## A search over sheets that contain tellurium for a given electron affinity

Among 15 sheets that contain tellurium, I looked for one with an electron affinity of 3.69 eV to within 0.06 eV. The calculations were done with HSE06@PBE in GPAW, one candidate at a time. These values were computed on structures that had already been relaxed with PBE+D3(BJ). We already have the band gap of each candidate from earlier calculations. I have listed them here:

| candidate | form | band gap (eV) |
|---|---|---|
| BiSbTeSe2 | single layer | 1.4 |
| BiSb3Te2Se4 | single layer | 1.4 |
| Bi4Sb2Te9 | single layer | 1.3 |
| CaAsTe3 | single layer | 1.4 |
| Bi4TeSe5 | 2 layers | 0.9 |
| In2Te5 | single layer | 1.6 |
| Re3Te2Se2Br | single layer | 1.3 |
| Ga2Te2ICl | 2 layers | 2.4 |
| Bi2SbAsTe5Se | single layer | 0.9 |
| WMoTe4 | single layer | 1.6 |
| Sb2Te3 | 2 layers | 0.8 |
| Li2TeO3 | single layer | 5.3 |
| BiSbTe3 | turned 180°, Te over a deeper Te | 0.8 |
| InTe | parallel, Te over Te | 1.8 |
| Bi2Sb4Te6Se3 | single layer | 1.1 |

Earlier results for sheets that contain tellurium show that those with a larger band gap mostly have a smaller electron affinity, so I used that to guide the choice. First came Bi2SbAsTe5Se. Its electron affinity came out at 4.27 eV. Too high, so the search moved to a larger band gap. The next candidate, In2Te5 with 1.6 eV, gave 3.69 eV. That matches the target of 3.69 eV within the tolerance, so this is the crystal I was looking for. It took two runs to find it.